We look for a band gap of 0.845 eV, within 0.100 eV, among 14 crystals of space group C2. One crystal is calculated at a time. The method is PBEsol+D3(BJ), and the program is GPAW 26.7.0. Geometries were taken from an r2SCAN relaxation done beforehand. The mean atomic mass is already known for each candidate. It is listed below.

```
candidate   mean atomic mass (u)
In2CdSe2S2                 80.59
AlIn3Sb2P2                 84.61
In3Cu5O4                   60.52
ZnIn4CdSe8                 90.63
ZnAl4CdSe8                 65.53
Li4GeCO6                   17.37
MgZn3Se2S2                 55.31
GeSnO4                     42.56
Tl3Cu5O4                   82.91
Ge2SeS3                    53.40
ZnGa4CdSe8                 77.75
Sn2SeS3                    68.76
Cu5Au3O4                   81.05
Mg3ZnSe2S2                 45.04
```

Earlier results for crystals of space group C2 show a trend. Those with a higher mean atomic mass mostly have a smaller band gap. This trend guides the choice of candidates. Candidate one is Li4GeCO6. Its calculated band gap is 4.234 eV. The result is above the target. The next candidate should have a higher mean atomic mass. That is ZnGa4CdSe8, at 77.75 u, which gives 1.376 eV. A linear estimate from the last two results points to a mean atomic mass near 88.97 u. The closest remaining candidate is ZnIn4CdSe8 (90.63 u). Its result is 0.902 eV. The search is complete after three runs. This crystal meets the target.